Candidates among crystals that contain germanium for a specified effective hole mass

I search 10 crystals that contain germanium for an effective hole mass of 1.237 mₑ ± 0.070 mₑ, calculating one candidate after another with PBE in SIESTA 5.4.2. The geometries come from an earlier relaxation with PBEsol.

I start from the band gaps of the candidates, which earlier calculations provide:

```
candidate            band gap (eV)
HfSi2GeO8 (Imm2)              2.67
Hf3Ge3N8 (P-6)                1.56
Zr2HfGeO8 (Pmmm)              1.32
Si2GeSnO8 (P3m1)              3.05
HfSi2GeO8 (Pmm2)              2.67
MgZnGe2O4 (P3m1)              0.76
Zr3HfPt4Ge4 (P-43m)           1.23
HfTiSiGeO8 (Imm2)             1.36
Si9Ge (I-4m2)                 0.51
ZnCdGeSnO6 (R3)               1.52
```

Earlier results for crystals that contain germanium show that those with a larger band gap mostly have a larger effective hole mass. I use this to guide the choice.

Starting with Zr2HfGeO8, I obtain 2.040 mₑ. Above the target, so the next candidate should have a smaller band gap. Si9Ge, at 0.51 eV, gives 0.208 mₑ. Drawing a straight line through the last two points, I expect the target at a band gap of roughly 0.96 eV. I pick MgZnGe2O4 (0.76 eV) and get 1.253 mₑ. This is the crystal I was looking for, so the search ends here.